The task is to determine the biaxial strain in the (0001) plane at which the mean nearest-neighbour distance of MoSeS (R3m) reaches 2.465 Å, within 0.001 Å. This is addressed by calculations with SevenNet-0+D3(BJ) in SevenNet 0.13.0. Calculations are available only at the following settings: -2, -1, 0, +1 and +2 %.

At -1 %, the initial run gives 2.446 Å.

At this stage the result is too low. It is known that stretching a crystal usually moves its atoms apart. The search therefore moves to 0 %, where the value is 2.452 Å.

From a straight line through the previous two points, the target should be reached at roughly +2.2 %. The next run, at +2 %, gives 2.465 Å.

The result agrees with the target of 2.465 Å within the tolerance, so no further runs are needed.

The runs described above are listed below in the order in which they were made.

\begin{tabular}{lr}
\hline
strain (\%) & mean nearest-neighbour distance (Å) \\
\hline
-1 & 2.446 \\
0 & 2.452 \\
2 & 2.465 \\
\hline
\end{tabular}